## Search for the share of Ge replaced by Al at which RuGe (CsCl type) reaches a given density

Goal: a density of 9.452 g/cm³ for RuGe (CsCl type), within 0.100 g/cm³, by varying the share of Ge replaced by Al. All runs use PET-OMAD-S in UPET. Only the settings 0, 25, 50, 75 and 100 % are available for runs.

A first run at 0 % yields 10.718 g/cm³. The first run used an end of the available range and gave a value above the target. Only settings on one side remain, so 25 % is run next. It gives 10.141 g/cm³.

Drawing a straight line through the last two runs puts the target at about 55 %. The run at 50 %, nearest to it, gives 9.510 g/cm³. That is close enough to 9.452 g/cm³, and no further runs are made.